13 crystals that contain aluminium are candidates. Target minimum direct gap: 1.7 eV, within 0.1 eV. Each is calculated in turn with r2SCAN+D3(BJ) in GPAW 26.7.0.

Each candidate already has a calculated mean nearest-neighbour distance, listed below.

| candidate | structure | mean nearest-neighbour distance (Å) |
|---|---|---|
| AlN | WC type | 2.065 |
| AlCdS2Cl | P2/m | 2.435 |
| Al4Se3S | P3m1 | 2.412 |
| AlF3 | ReO3 type | 1.805 |
| AlB6N7 | Fmm2 | 1.460 |
| AlGa2As2P | I-4m2 | 2.410 |
| Al3Ga5Se8 | P3m1 | 2.450 |
| Al2TeSe | P-3m1 | 2.545 |
| Al2Ga2Se3S | P3m1 | 2.421 |
| AlCd2AgSe4 | I-42m | 2.485 |
| AlB7N8 | P-6m2 | 1.503 |
| Al2TeSe | P3m1 | 2.546 |
| Al2TeSe | P-6m2 | 2.545 |

For crystals that contain aluminium, earlier results link a larger mean nearest-neighbour distance mostly to a smaller minimum direct gap, which guides the next choice.

1. Start with AlCd2AgSe4. Its minimum direct gap is 1.3 eV.
2. That is too low, so the next candidate has a smaller mean nearest-neighbour distance: AlGa2As2P, with 2.410 Å. It gives 1.9 eV.
3. By a straight line through the last two points, the target lies near 2.435 Å in mean nearest-neighbour distance. AlCdS2Cl (2.435 Å) is nearest and gives 2.1 eV.
4. The result for AlCdS2Cl goes the wrong way. Mean nearest-neighbour distance does not decide everything. Search goes on. To bring the result down, Al3Ga5Se8 was tried, having a larger mean nearest-neighbour distance of 2.450 Å. It gives 1.8 eV.

This crystal lies within tolerance of the target, and the search is complete.